This search looks among 10 films with (11-20) faces for one with a maximum atomic spin moment of 3.52 μB, within 0.10 μB. Candidates are calculated one by one with PBEsol in VASP. The table below shows the mean nearest-neighbour distance for each candidate. The values come from earlier calculations.

| candidate | crystal structure | film | mean nearest-neighbour distance (Å) |
|---|---|---|---|
| TiSbO3(11-20) | R3m | 5.6 Å | 1.9219 |
| CoPt(11-20) | R-3m | 5.3 Å | 2.4696 |
| Ni3Cu2Ag(11-20) | – | 7 Å, Ag at the surface | 2.4128 |
| CaMn2Sb2(11-20) | P-3m1 | 6.3 Å | 2.6302 |
| Ti7Te2S5(11-20) | – | 11 Å, Te at the surface | 2.4689 |
| CrFeTe2(11-20) | P-3m1 | 6.0 Å | 2.5288 |
| FeTe(11-20) | NiAs type | 4.0 Å | 2.5096 |
| NaCrS2(11-20) | R-3m | 5.3 Å | 2.3866 |
| CaMn2P2(11-20) | P-3m1 | 5.6 Å | 2.3380 |
| SrEuAsI(11-20) | R3m | 4.5 Å | 2.9405 |

Earlier results for films with (11-20) faces show a trend. Those with a larger mean nearest-neighbour distance mostly have a larger maximum atomic spin moment. We use this to guide the choice.

The first candidate is CoPt(11-20). Its maximum atomic spin moment comes out at 2.00 μB. The result is below the target. The next choice is CaMn2Sb2(11-20), with a larger mean nearest-neighbour distance of 2.6302 Å. It gives 2.94 μB. This is under the target. Next is SrEuAsI(11-20), with a larger mean nearest-neighbour distance of 2.9405 Å. The result is 6.66 μB. The search is complete, and it found nothing. Following the search rule, the wanted crystal should have a mean nearest-neighbour distance from 2.6302 Å to 2.9405 Å. Not one of the untried candidates lies in this span. Over three runs, the closest value was 2.94 μB, for CaMn2Sb2(11-20).